Using Quantum ESPRESSO with PBEsol, we search for the share of F replaced by Cl at which SrF2 (fluorite) reaches a density of 3.5 g/cm³, within 0.1 g/cm³. Calculations are available only at the following settings: 0, 25, 50, 87.5 and 100 %.

The first run, at 0 %, gives 4.4 g/cm³. Since the first run already sat at one end of the range of settings and its value was too high, the remaining candidates all lie on one side of it. Of these, 50 % comes next, and it gives 3.5 g/cm³. With this, the target of 3.5 g/cm³ is met within the tolerance, and the search is complete.